# Locating the share of S replaced by Te at which WMoSeS3 (single layer) attains a prescribed lattice parameter b

We ask what share of S replaced by Te brings the lattice parameter b of WMoSeS3 (single layer) to 5.83 Å, allowing a deviation of 0.03 Å. The answer is sought through calculations with CHGNet 0.3.0 in the chgnet package. At our disposal are runs at the settings 0, 33.3, 66.7 and 100 % and at no others, and it is within this set that the answer has to be found.

Starting at 100 %, one obtains 6.07 Å. The search began at an end of the available settings, where the result proved too high. With every remaining option on the opposite side, the natural next step was 66.7 %, and it produced 5.82 Å. The result falls within the tolerance of the target, and the search is complete after two runs.